Crystals of space group I-42d that contain tellurium and their lattice parameters c: finding a match

So here's the problem: of 14 crystals of space group I-42d that contain tellurium, which one has a lattice parameter c of 12.2629 Å, to within 0.0600 Å? We'll compute the lattice parameter c one candidate at a time, with PBEsol in the unnamed code. The mean atomic mass of every candidate is known in advance, so here it is.

```
candidate  mean atomic mass (u)
Lu2SnTe                     149
In2GeTe                     107
Tl2GeTe                     152
MgCdTe2                      98
NaAlTe2                      76
Mg2TeSe                      64
AlAuTe2                     120
Sc2GeTe                      73
AgInTe2                     119
GaCuTe2                      97
HgCdTe2                     142
Cd2TeSe                     108
HgZnTe2                     130
LiGaTe2                      83
```

We can lean on what is known for crystals of space group I-42d that contain tellurium. There, those with a higher mean atomic mass have mostly shown a larger lattice parameter c, and this guides the choice.

For the first run we take Lu2SnTe and get 14.2770 Å. We're over the target, so the next candidate should have a lower mean atomic mass. LiGaTe2 has 83 u, and it comes out at 11.7666 Å. Using a straight line through the two latest results, we'd want a mean atomic mass of about 96 u. Among those left, GaCuTe2 is nearest at 97 u, and its result is 11.9549 Å. A straight line through the last two results puts the target at a mean atomic mass of about 120 u. Of the crystals left, AlAuTe2 comes nearest with 120 u, and it gives 12.2286 Å. Since the result is within the tolerance of the target value, this is the crystal we wanted.